In this example we search among 16 crystals that contain selenium. The goal is a bulk modulus of 117.1 GPa, within 4.0 GPa. We run PBE calculations in VASP, one candidate after another.

We already know the volume per atom for every candidate from earlier calculations. Here they are.

| candidate | volume per atom (Å³) |
|---|---|
| CaCdSeS (Pmm2) | 30.6 |
| CdPb3Se4 (Pm-3m) | 28.6 |
| Sc3CuSe2S3 (P-62m) | 29.7 |
| Mg2Cd2TeSe3 (Pmm2) | 29.9 |
| Zr4Se3S (Pm-3m) | 20.0 |
| Zn2TeSe (P-4m2) | 26.5 |
| Zn4Te2SeS (Pmm2) | 25.5 |
| NbCu3SeS3 (R3m) | 21.8 |
| In4SeS5 (C2) | 23.5 |
| Ta2SeC (P-6m2) | 14.5 |
| MgCd4Se5 (R3m) | 29.2 |
| Te5Se (P2) | 34.0 |
| Cd4Se3S (Pm-3m) | 23.0 |
| GaInSe2 (P4/mmm) | 23.8 |
| Cd4SeS3 (Pm-3m) | 21.5 |
| CsKSe3 (Cmc2_1) | 36.3 |

Here is a useful pattern from earlier results. Among crystals that contain selenium, the bulk modulus is mostly lower when the volume per atom is larger. This guides the search.

Let us begin with In4SeS5. Its bulk modulus is 63.9 GPa. The target is higher than this. We move to a crystal with a smaller volume per atom. That is Zr4Se3S, at 20.0 Å³. The result is 114.6 GPa. So this crystal matches the target of 117.1 GPa. We can stop the search now.